The target is an effective hole mass of 0.622 mₑ within 0.040 mₑ. Candidates are 14 crystals that contain phosphorus, calculated successively with LDA in GPAW. The underlying crystal structures were obtained by relaxation with PBE+D3(BJ).

From earlier calculations, the candidates have the following minimum direct gaps:

| candidate | minimum direct gap (eV) |
|---|---|
| SiGe5AsP5 (Cm) | 0.379 |
| SnPbP2 (R3m) | 0.558 |
| AgSbP2Se6 (C2) | 0.791 |
| AlB3P2N2 (Pmm2) | 1.136 |
| LiPH2O2 (C2/m) | 4.858 |
| LuNbP2I2 (Pm) | 1.098 |
| SiPCl (Ima2) | 1.503 |
| As4P3Br3 (Cm) | 0.324 |
| GaB3P2N2 (Pmm2) | 1.116 |
| B2PN (P-6m2) | 0.464 |
| YPbPI2 (P-6m2) | 0.843 |
| Pd3P2S8 (P-3m1) | 1.496 |
| Zn2PI (R3m) | 0.671 |
| AgPH2O2 (C2/m) | 2.476 |

Earlier results show that crystals that contain phosphorus with a larger minimum direct gap mostly have a larger effective hole mass. The selection follows this trend.

The first candidate, Pd3P2S8, gives 1.195 mₑ.

This is too high, so a crystal with a smaller minimum direct gap follows: Zn2PI (0.671 eV), giving 0.208 mₑ.

A linear estimate places the target near a minimum direct gap of 1.017 eV. The closest remaining candidate, LuNbP2I2 at 1.098 eV, yields 0.895 mₑ.

Linear estimation suggests a minimum direct gap of about 0.928 eV. Among those left, YPbPI2 (0.843 eV) is closest, with a result of 0.738 mₑ.

To lower the result, the next candidate has a smaller minimum direct gap: AgSbP2Se6 at 0.791 eV, yielding 0.621 mₑ.

This crystal is the one sought, and the search ends.